A series of HSE06 calculations in VASP was undertaken to establish the biaxial strain in the (110) plane at which the mean nearest-neighbour distance of GaInTe2 (I4/mcm) lies within 0.0020 Å of 2.8235 Å. The runs are restricted to -2, -1, 0, +1 and +2 %, and no other settings are available.

The initial run was made at 0 % and produced 2.8368 Å. Because stretching a crystal usually moves its atoms apart, a value that is too high indicates which side of the range to pursue. The run at -2 % was chosen on that basis and yields 2.8120 Å. A straight line through the last two runs reaches the target at about -1.1 %. The nearest available setting is -1 %, which gave 2.8244 Å. The search is therefore complete, having required three runs in total.